The aim is to find, among 10 crystals that contain rubidium, a crystal whose band gap is 4.79 eV within 0.20 eV. We use r2SCAN in VASP and calculate one candidate at a time.

From earlier calculations, the candidates have the following formation energies.

```
candidate,structure,formation energy (eV/atom)
RbSb2,C2/m,-0.416
Rb4B4Se9S3,P1,-0.716
RbZn2BH2O3,R32,-1.473
Rb2SnI4BrCl,I4mm,-1.310
RbF,zinc blende,-2.770
RbKLiInCl6,F-43m,-1.895
CsRb3Na2O6,Pmm2,-1.107
Rb2Cu3S4,Fmmm,-0.597
Rb2SiF6,Fm-3m,-3.420
Rb2KAsF6,Fm-3m,-2.687
```

For crystals that contain rubidium, earlier results suggest that as the formation energy rises, the band gap tends to fall. That helps in choosing which candidate to try.

The search begins with RbSb2. Its calculated band gap is 0.58 eV. That falls short. A crystal with a lower formation energy is next, namely RbKLiInCl6 at -1.895 eV/atom, giving 3.62 eV. A straight line through the last two points reaches the target at a formation energy near -2.464 eV/atom. The best match left is Rb2KAsF6, with a formation energy of -2.687 eV/atom, which gives 4.99 eV. So this is the crystal that matches the target of 4.79 eV, and the search ends.